Among crystals that contain lanthanum, one crystal with the wanted effective hole mass

The task is to find, among 11 crystals that contain lanthanum, one whose effective hole mass equals 0.544 mₑ to within 0.030 mₑ. Candidates are calculated one after another with PBEsol, using FLEUR. Relaxation of the crystal structures preceded these calculations and was carried out with r2SCAN. Each candidate's band gap is known from earlier work of this kind and is shown in the following table.

```
candidate   structure  band gap (eV)
La2Se2S         P-3m1            1.7
LaScAl2O6       P-3m1            3.5
LaTaSn2O6       Fm-3m            1.2
La2HSeSF         P3m1            1.8
NaLi2LaSb2      P-3m1            0.3
La2HSe2F        P-6m2            1.7
La2HS2F         P-6m2            1.9
LaTeCl         P4/nmm            0.6
LaScAl2O6      P4/mmm            2.0
NaLi2LaP2       P-3m1            0.7
LaSc4InN6        C2/m            0.8
```

For crystals that contain lanthanum, earlier work suggests a general tendency: where the band gap is larger, the effective hole mass is mostly larger as well. The search makes use of this. The search starts with La2HS2F, which gives 0.999 mₑ. With the value above the target, LaSc4InN6 is chosen for its smaller band gap of 0.8 eV. Its result is 0.557 mₑ. The result identifies this crystal as the one sought, which concludes the search.